Finding the thickness of a hydrogen-capped film with (110) faces that gives Ge (diamond) a chosen electron affinity

For Ge (diamond), we search for the thickness of a hydrogen-capped film with (110) faces that gives an electron affinity of 3.824 eV within 0.030 eV. The calculations use PBE in GPAW 26.7.0. Calculations are possible at 4.1, 6.1, 8.1 and 10.2 Å and at no intermediate or further settings.

We start at 8.1 Å and obtain 3.656 eV.

The result falls short of the target, but one run alone does not indicate the direction. A second run at 6.1 Å gives 3.563 eV.

The last step goes the wrong way, so we turn to 10.2 Å, on the other side, and obtain 3.817 eV.

The value falls within the tolerance, and the search concludes here.